Crystals that contain antimony: identification of a crystal with a specified Debye temperature

Which of 10 crystals that contain antimony has a Debye temperature of 284 K, within 5 K? The Debye temperature is calculated with MACE-MPA-0 in MACE 0.3.16, one candidate at a time.

Candidates and their mean atomic masses, known in advance:

| candidate | mean atomic mass (u) |
|---|---|
| SnSbPS6 (R3) | 51.53 |
| Al2In2SbAs3 (Amm2) | 78.77 |
| GaIn3Sb2As2 (P3m1) | 100.94 |
| Al2B3Sb5 (C2) | 69.52 |
| Mg14InSb (P-6m2) | 36.05 |
| ZnCdSn2Sb4 (Aem2) | 112.78 |
| Na4PtRuSb4 (C2/m) | 87.52 |
| In6Sb2As2PN (P1) | 93.94 |
| AlGa2InSb4 (Pmm2) | 96.04 |
| GaIn4Sb4P (Cm) | 104.70 |

In earlier results for crystals that contain antimony, the Debye temperature is mostly lower where the mean atomic mass is higher. This was taken as a guide for the search among crystals that contain antimony.

For ZnCdSn2Sb4, taken first, the Debye temperature is found to be 149 K. To raise the value, Mg14InSb is calculated (mean atomic mass 36.05 u, lower): 285 K. With this result the search ends, since this crystal is the one being looked for.